Using PBEsol in VASP, we will calculate the density of 14 crystals that contain nickel one by one until we find one at 11.3 g/cm³, allowing a deviation of 0.4 g/cm³. Before starting, here is the mean atomic mass of each candidate, which is already known.

| candidate | structure | mean atomic mass (u) |
|---|---|---|
| Ti2NiPtGe2 | P-4m2 | 82.5 |
| NiRu3Si8 | Pmmm | 48.9 |
| BaNi2N2O8 | R-3 | 31.6 |
| MnNi3PdPt3 | P4mm | 115.3 |
| Ni3B | Pnma | 46.7 |
| ZnNiW6 | Pm-3 | 153.4 |
| Al4NiCu3 | R3 | 44.7 |
| FeCo3Ni3Pt | C2/m | 75.5 |
| TiNiGe | Pnma | 59.7 |
| Ni3RuGe4 | Pm | 71.0 |
| NiRu2 | P6_3/mmc | 86.9 |
| ZnFe2Ni | P4/mmm | 58.9 |
| Ni3Au | Imm2 | 93.3 |
| NiPtRh6 | P-6m2 | 108.9 |

Here a trend helps: among crystals that contain nickel, a higher mean atomic mass mostly goes with a higher density, according to earlier results. This guides which candidate to try next. Starting with NiPtRh6, the calculation yields 13.4 g/cm³. The value lies above the target. A crystal with a lower mean atomic mass is therefore next: NiRu2, whose mean atomic mass is 86.9 u. It gives 11.5 g/cm³. This is the crystal we were looking for, so the search is finished.